## A target band gap among crystals that contain boron

To find a band gap of 8.821 eV within 0.200 eV among 11 crystals that contain boron, the candidates are calculated one by one with LAK in VASP. Before these calculations, all structures were relaxed with PBE. Each candidate's mean atomic mass is known in advance and appears in the following table.

```
candidate  structure  mean atomic mass (u)
LiBF4           Cmcm                  15.6
AlBN2             Cm                  16.5
Al2GaBN4          Pm                  23.8
Ti12Si4BC      P-62m                  39.4
Zn6B2C3O3       Pmm2                  35.6
CeB2C2        P4/mbm                  37.2
B2PN             R3m                  16.7
LaB2C2        P4/mbm                  36.9
Ga2InBN4        P3m1                  40.1
TaB2          P6/mmm                  67.5
AlB3N4          P3m1                  14.4
```

Within crystals that contain boron, earlier results link a higher mean atomic mass to a smaller value of band gap in most cases. The candidates are chosen accordingly.

1. The first candidate is Ti12Si4BC, with a band gap of 0.000 eV.
2. Because the result is too low, LiBF4 is calculated next. Its mean atomic mass of 15.6 u is lower, and it yields 8.736 eV.

This crystal fulfils the condition, which concludes the search.